Calculations with PBEsol in SIESTA were used to find the pressure giving GaNi2Cu2Ag3 (Pmmm) a lattice parameter c of 7.0252 Å, within 0.0070 Å. No runs were possible between or beyond the listed settings, which were 0, 3, 6, 9 and 12 GPa.

The first run, at 0 GPa, gave 7.1250 Å. Because pressure usually shortens the lattice parameters and the value so far was too high, the setting 3 GPa was tried next. It gave 7.0877 Å. The last two runs, joined by a straight line, met the target near 8.0 GPa. The next run used 9 GPa, as near as was available, and gave 7.0039 Å. The target lay between the results at 3 GPa and 9 GPa, so the next run was made at 6 GPa, between the two. It gave 7.0232 Å. With this the target was reached within the tolerance. The search took four runs in total. Interpolated between the runs, exactly 7.0252 Å would have been reached at about 5.91 GPa.